The biaxial strain in the (0001) plane is varied until the calculated minimum direct gap of KAlSiO4 (P31c) comes within 0.02 eV of 4.67 eV. All runs use AM05 in SIESTA 5.4.2. Runs are restricted to the settings -3, -2, -1 and 0 %.

The search begins at 0 %, where the result is 4.64 eV.

The value from the first run was too low, and that run already used an extreme setting. So the search can only go one way. −1 % comes next and gives 4.72 eV.

Between the adjacent settings −1 % and 0 % the calculated value passes the target of 4.67 eV, but neither result is within the tolerance. Interpolating linearly gives an estimated setting of about −0.4 %. The closest result obtained is that for 0 %, 4.64 eV.